For Ta (bcc), the biaxial strain in the (110) plane is sought that gives a mean nearest-neighbour distance of 2.8514 Å to within 0.0030 Å. Each setting is evaluated with optB88-vdW in CP2K 2026.2. Runs can be carried out at 0, +1.5, +3 and +4.5 %, and at no other settings.

The search begins at 0 %, where the result is 2.8672 Å.

Because the opening run at the extreme end of the range already produced a value above the target, the search could move in one direction only. At +3 % the result was 2.8340 Å.

From a straight line through the latest two points, the target is expected at about +1.4 %. The next run therefore uses +1.5 %, the closest available setting, and yields 2.8507 Å.

The result is close enough to the target value of 2.8514 Å, so the search ends after three runs.